**Ba2ZnBiSb (Ima2): setting the mean nearest-neighbour distance by biaxial strain in the (100) plane**

The task for Ba2ZnBiSb (Ima2) is to find the biaxial strain in the (100) plane that brings its mean nearest-neighbour distance to 3.0820 Å, within 0.0020 Å, using PET-OMat-S calculations in UPET 0.3.1. We can run at -1.2, 0, +1.2 and +2.4 %, with nothing in between.

The search starts at -1.2 %, which gives 3.0587 Å. With the value too low and the fact that stretching a crystal usually moves its atoms apart, 0 % is the next setting to run. It yields 3.0710 Å.

A straight line through the last two runs reaches the target near +1.1 %. The nearest available setting is +1.2 %, which gives 3.0827 Å. This meets the tolerance. Search finished.